I looked for the pressure at which the mean nearest-neighbour distance of MgCl2 (R-3m) comes to 2.5003 Å, within 0.0020 Å, using MACE-MPA-0+D3(BJ) in MACE. Settings other than 0, 1, 2 and 4 GPa cannot be run.

I started at 4 GPa, which gives 2.4668 Å.
The value so far is too low. Since pressure usually brings the atoms closer together, the next run was 2 GPa, which gave 2.4840 Å.
A straight line through the last two runs reaches the target at about 0.1 GPa. The nearest available setting is 0 GPa, which gives 2.5045 Å.
The results at 0 GPa and 2 GPa bracket the target. At 1 GPa, between them, the value is 2.4935 Å.
Between the neighbouring settings 0 GPa and 1 GPa, the result crosses 2.5003 Å, but neither one is within the tolerance. So no available setting meets the target. The closest result is 2.5045 Å, from 0 GPa. Linear interpolation puts 2.5003 Å at about 0.4 GPa.

Below is each run mentioned so far, in the sequence in which it was carried out.

<table>
<tr><th>pressure (GPa)</th><th>mean nearest-neighbour distance (Å)</th></tr>
<tr><td>4</td><td>2.4668</td></tr>
<tr><td>2</td><td>2.4840</td></tr>
<tr><td>0</td><td>2.5045</td></tr>
<tr><td>1</td><td>2.4935</td></tr>
</table>